We searched among 9 crystals of three elements for one with a Debye temperature of 270.8 K, within 10.0 K, calculating the Debye temperature with WC in SIESTA for one candidate at a time. The table below lists the volume per atom of each candidate, as known from earlier calculations.

| candidate | structure | volume per atom (Å³) |
|---|---|---|
| Hg2SeS | R-3m | 21.62 |
| Ga3InSb4 | P-43m | 30.65 |
| LuTeF | R-3m | 22.62 |
| Al2AsP | R3m | 22.02 |
| Mg3SnSe4 | Pm-3m | 22.70 |
| CdSnSb2 | I-42d | 34.86 |
| BaZrO3 | cubic perovskite | 14.71 |
| MgSiAs2 | I-42d | 23.80 |
| Ti3NbN4 | Pm-3m | 9.76 |

For crystals of three elements, a larger volume per atom has mostly been found alongside a lower Debye temperature in earlier results, which informed the order in which candidates were examined.

1. The search started with BaZrO3, whose Debye temperature comes out as 541.4 K.
2. The value exceeds the target, and we therefore selected MgSiAs2, whose volume per atom of 23.80 Å³ is larger. Its calculation gives 317.1 K.
3. This is above the target, so we turned to a crystal with a larger volume per atom, namely Ga3InSb4 (30.65 Å³), which gives 229.3 K.

The search does not yield a crystal with the desired properties. On the basis of the results already in hand and the rule that directed the choice of candidates, such a crystal would have a volume per atom from 23.80 Å³ to 30.65 Å³, but none of the untried candidates lies in this range. The nearest approach to it came from Ga3InSb4, with 229.3 K.